# Search over the pressure for a desired lattice parameter a of GaInAsP (P3m1)

We want to find the pressure at which GaInAsP (P3m1) has a lattice parameter a of 3.991 Å, allowing a tolerance of 0.004 Å. The calculations use PET-OMAD-S in UPET 0.3.1. We were able to run the calculations at 0, 1, 2, 3 and 4 GPa, and at no other settings.

The initial setting is 0 GPa, and it gives 4.054 Å. Because pressure usually shortens the lattice parameters, a result that is too high tells us which side of the range to try next. We therefore choose 2 GPa and obtain 4.012 Å. Drawing a straight line through the two most recent points gives roughly 3.0 GPa for the target. The closest setting we can use is 3 GPa, and it yields 3.992 Å. Since this matches the target of 3.991 Å within the tolerance, no further runs are needed.